Using LDA in GPAW, I calculate the Fermi velocity of 13 crystals of space group P-4m2 one at a time until one gives 6.3 ×10⁵ m/s within 0.1 ×10⁵ m/s. The calculations start from structures previously relaxed with PBEsol. For all candidates, the mean atomic mass is known in advance:

```
candidate  mean atomic mass (u)
BeSnS2                     48.0
Pb2NCl                    116.0
TaSnC2                     80.9
Sn2NCl                     71.7
NbGe2Sn                    89.2
CrCuTe2                    92.7
CuAsS2                     50.6
GaTlBi2                   173.0
GaInBi2                   150.6
BeCuS2                     34.2
Ni2NCl                     41.7
CuAsTe2                    98.4
In2AsN                     79.6
```

Among crystals of space group P-4m2, those with a higher mean atomic mass have mostly shown a higher Fermi velocity in earlier results. I relied on this when selecting candidates.

The first candidate is Pb2NCl, with a Fermi velocity of 3.5 ×10⁵ m/s. The last result falls short, so I turn to GaTlBi2, whose mean atomic mass of 173.0 u is higher. This gives 6.3 ×10⁵ m/s. This is the crystal I was looking for.